# Setting the minimum direct gap of BaSrZr2O6 (Amm2) through the biaxial strain in the (100) plane

For BaSrZr2O6 (Amm2), we look for the biaxial strain in the (100) plane giving a minimum direct gap of 3.447 eV, accepting results within 0.010 eV. The calculations use PBEsol in SIESTA 5.4.2. Runs are possible at -2, -1, 0, +1 and +2 % and at no other setting.

A first calculation at +2 % returns 3.576 eV. The first run used a setting at the end of the available range, and its result was too high. Only settings on one side therefore remain, and the next to try is +1 %, which gives 3.498 eV. A linear estimate from the last two results puts the target at roughly +0.3 %, so the next run is at 0 %. It gives 3.442 eV. The value of 3.442 eV at 0 % is within tolerance, so the search is complete after three runs.